### Crystals that contain indium screened for a target maximum zone-centre phonon frequency without LO shift

We look for a crystal with a maximum zone-centre phonon frequency without LO shift of 772 cm⁻¹, within 20 cm⁻¹, among 10 crystals that contain indium. Candidates are calculated one at a time with MACE-MPA-0+D3(BJ), using MACE 0.3.16.

The following table gives the bulk modulus of the candidates, based on earlier calculations.

| candidate | structure | bulk modulus (GPa) |
|---|---|---|
| InCdAgSe3 | Cm | 46.2 |
| Y2Sc4InN7 | I4mm | 184.4 |
| AlGaIn3N5 | R3m | 127.3 |
| Al2GaIn2As5 | Cm | 69.8 |
| Al2InAs3 | C222 | 76.0 |
| In2TeSe | Pmn2_1 | 24.0 |
| ZnIn6SiN8 | Pm | 115.7 |
| GaInTeSe | P-6m2 | 28.1 |
| In6Te2Se3S | Cm | 22.8 |
| In2CuAuO4 | C2/m | 108.4 |

Among crystals that contain indium, a higher bulk modulus has mostly gone together with a higher maximum zone-centre phonon frequency without LO shift in earlier results, and the search uses this to choose the next candidate.

First, In6Te2Se3S is calculated, giving 263 cm⁻¹. This is too low, so the next candidate has a higher bulk modulus: AlGaIn3N5, whose bulk modulus is 127.3 GPa. It gives 761 cm⁻¹. That value is close enough to 772 cm⁻¹, so this crystal is the one sought, found after two runs.